Which of 17 single layers has an electron affinity of 3.45 eV, within 0.10 eV? The electron affinity is calculated with PBEsol in GPAW 26.7.0, one candidate at a time. Prior to these calculations, all structures were relaxed using rev-vdW-DF2.

Values of the band gap are available for all candidates from earlier calculations. They are set out in the following table.

| candidate | band gap (eV) |
|---|---|
| PbBr2 | 2.761 |
| GeS | 1.544 |
| ScFeCl6 | 0.737 |
| TiGeO3 | 1.826 |
| WTe2 | 1.110 |
| InI | 2.181 |
| MoS2 | 1.730 |
| NiI2 | 0.212 |
| WMoTe2Se2 | 1.272 |
| Sn4SeS3 | 0.880 |
| MoCl3 | 0.374 |
| CrGaS2Br2 | 0.366 |
| SnPbO2 | 2.473 |
| BP | 0.861 |
| BN | 4.628 |
| SnBiSbTe4 | 0.650 |
| MnGeCl6 | 0.753 |

The choice is guided by earlier results for single layers, in which the electron affinity is mostly smaller where the band gap is larger.

For BP, the first candidate, an electron affinity of 4.31 eV is calculated. Too high a value calls for a larger band gap, and GeS, with 1.544 eV, is calculated next, yielding 3.44 eV. The target, 3.45 eV, is met by this crystal, which is therefore the one sought.